We seek the pressure for which the lattice parameter a of Si2GeSnO8 (P3) equals 4.9734 Å within 0.0100 Å. The calculations are done with MACE-MPA-0+D3(BJ) using MACE. Calculations could be carried out at 0, 2, 4, 6 and 8 GPa and at no other settings.

A first calculation at 8 GPa returns 4.8825 Å.

The result so far is too low. It is known that pressure usually shortens the lattice parameters. The next run therefore uses 4 GPa. It gives 5.0067 Å.

By a linear estimate, the target lies at roughly 5.1 GPa. The run is made at 6 GPa, the nearest available setting. It returns 4.9387 Å.

Neither 4 GPa nor 6 GPa gives a result within the tolerance. Their results lie on opposite sides of the target of 4.9734 Å. The closest value is 5.0067 Å, from 4 GPa. Linear interpolation between them gives approximately 5.0 GPa.

For reference, every run from this screening is given below. The rows follow the order of execution.

```
pressure (GPa)   a (Å)
8               4.8825
4               5.0067
6               4.9387
```